**The Fermi velocity of crystals that contain tellurium and the search for a target value**

Which of 12 crystals that contain tellurium has a Fermi velocity of 5.740 ×10⁵ m/s, within 0.200 ×10⁵ m/s? To answer this, candidates are calculated one after another with PBEsol in GPAW 26.7.0. The table below lists the mean nearest-neighbour distance of every candidate, taken from earlier calculations.

```
candidate          mean nearest-neighbour distance (Å)
Hg2TeSe (R-3m)                                   2.898
NiTe2 (CdI2 type)                                2.558
AsTe (rock salt)                                 2.918
GeBiTe2 (R-3m)                                   3.006
AgBiTe2 (R-3m)                                   2.995
CuSbTe2 (R-3m)                                   2.837
MnCdTe2 (P-3m1)                                  2.884
AgTe3 (R3m)                                      2.900
MnFeTe2 (P-3m1)                                  2.614
HgPbTeS (P4/mmm)                                 2.916
RhTe (NiAs type)                                 2.706
PdPtTeSe (Pmm2)                                  2.488
```

The next candidate was chosen using a trend from earlier results for crystals that contain tellurium: a larger mean nearest-neighbour distance mostly goes with a higher Fermi velocity.

CuSbTe2 is calculated first, with a result of 8.777 ×10⁵ m/s. Since the value is too high, the next candidate is MnFeTe2, with a smaller mean nearest-neighbour distance of 2.614 Å. Its result is 3.297 ×10⁵ m/s. The last two results give a linear estimate of about 2.713 Å for the mean nearest-neighbour distance. Among the candidates left, RhTe is closest with 2.706 Å, and its result is 5.633 ×10⁵ m/s. This crystal is therefore the one the search was looking for.